To find which of 10 crystals of space group R-3c reaches a band gap of 3.7 eV within 0.3 eV, the band gap is calculated for one candidate after another with HSE06 in VASP. All calculations start from structures previously relaxed with PBEsol. Each candidate's mean atomic mass is available in advance, as listed here.

| candidate | mean atomic mass (u) |
|---|---|
| KBe2BO3F2 | 17.10 |
| Al2O3 | 20.39 |
| Mn2S3 | 41.21 |
| AlInO3 | 37.96 |
| CdCO3 | 34.48 |
| LaFeO3 | 48.55 |
| FeSe3C | 60.95 |
| YAlO3 | 32.78 |
| LaLuO3 | 72.38 |
| NaSe3N | 54.78 |

Trend from earlier results, limited to crystals of space group R-3c: higher mean atomic mass, mostly smaller band gap. Candidates are picked accordingly. First calculated: CdCO3, at 4.8 eV. This is too high, so the next candidate has a higher mean atomic mass: Mn2S3, with 41.21 u. It gives 0.0 eV. Linear estimate: mean atomic mass about 36.02 u. Nearest remaining candidate: AlInO3, at 37.96 u. Result: 3.7 eV. It matches the target of 3.7 eV. Search complete after three runs.